### Finding the biaxial strain in the (110) plane that gives K2HgO2 (I4/mmm) a chosen minimum direct gap

The minimum direct gap of K2HgO2 (I4/mmm) should come to 2.02 eV, within 0.01 eV. The question is which biaxial strain in the (110) plane achieves this. Runs with PBE in SIESTA are used to find out. The search is limited to -3, -2, -1 and 0 %. Runs cannot be made at any other setting.

The first run is at 0 %. It gives 1.98 eV. The first run used the setting at one end of the range. Its value was too low. Only settings on one side remain. The next run uses -2 %. It gives 2.06 eV. The last two runs define a straight line. It meets the target near -1.0 %. The run is made at -1 %, the nearest setting, and gives 2.02 eV. The result meets the target of 2.02 eV within the tolerance. The search stops after three runs.